## Selection from crystals that contain magnesium by minimum direct gap

Candidates: 17 crystals that contain magnesium. Target: a minimum direct gap of 0.48 eV, within 0.10 eV. Method LDA, code VASP, one candidate per run.

Candidates and their volume per atom, from prior calculations:

| candidate | structure | volume per atom (Å³) |
|---|---|---|
| MgTe | zinc blende | 32.50 |
| MgTiN2 | P3m1 | 10.55 |
| Mg2Sc2AlGaO8 | Pm | 10.70 |
| Mg6ZnCdS8 | Cmmm | 17.03 |
| Mg3H4Se5 | P-3m1 | 17.41 |
| MgTe | P6_3/mmc | 30.49 |
| MgTiO3 | P4mm | 11.72 |
| Mg2Zn3SeS4 | I-4m2 | 20.50 |
| MgO2 | Pa-3 | 9.08 |
| CaMg2Bi2 | P-3m1 | 28.45 |
| CaMgSi2O6 | C2/c | 10.64 |
| MgZn3Se3S | Pm | 21.76 |
| Sr3MgPtO6 | R-3c | 12.98 |
| MgTiO3 | C2/m | 11.11 |
| MgZn3Be2Se6 | P31m | 20.39 |
| Mg4Te3Se | P-43m | 30.59 |
| Mg2SeS | R3m | 23.63 |

Trend from earlier results, limited to crystals that contain magnesium: larger volume per atom, mostly smaller minimum direct gap. Candidates are picked accordingly.

1. The first candidate is MgZn3Be2Se6, with a calculated minimum direct gap of 2.07 eV.
2. Too high. The next choice is MgTe (P6_3/mmc), whose volume per atom is larger at 30.49 Å³. It yields 0.55 eV.

The target value 0.48 eV is met by this crystal, and the search stops.